## A search through crystals of the CsCl type for a wanted transverse speed of sound

Which of 12 crystals of the CsCl type has a transverse speed of sound of 2.30 km/s, within 0.06 km/s? To answer this, the transverse speed of sound was calculated one candidate at a time using PBEsol in VASP. The table below gives the mean nearest-neighbour distance for each candidate, taken from earlier calculations.

\begin{tabular}{lr}
\hline
candidate & mean nearest-neighbour distance (Å) \\
\hline
MgRh & 2.670 \\
NbMo & 2.766 \\
ScZn & 2.860 \\
TiBe & 2.516 \\
HfCu & 2.764 \\
CsCl & 3.525 \\
TaMo & 2.768 \\
BePd & 2.424 \\
VMo & 2.631 \\
CsH & 3.231 \\
KNa & 4.073 \\
ScPd & 2.829 \\
\hline
\end{tabular}

Since earlier results for crystals of the CsCl type show that a larger mean nearest-neighbour distance generally comes with a lower transverse speed of sound, this was used as a guide in the search.

I started with NbMo, and its transverse speed of sound comes out as 3.06 km/s. This is too high, so the next candidate should have a larger mean nearest-neighbour distance: CsH, with a mean nearest-neighbour distance of 3.231 Å, which gives 1.65 km/s. According to a straight line through the last two results, a mean nearest-neighbour distance of about 3.017 Å should meet the target. The closest of the remaining crystals is ScZn, with 2.860 Å, which gives 3.05 km/s. This brings the search to an end without a result. The computed values and the rule behind the search point to a mean nearest-neighbour distance from 2.860 Å to 3.231 Å for the crystal we want, and the list of untried candidates contains nothing in that window. The closest we came was CsH, at 1.65 km/s.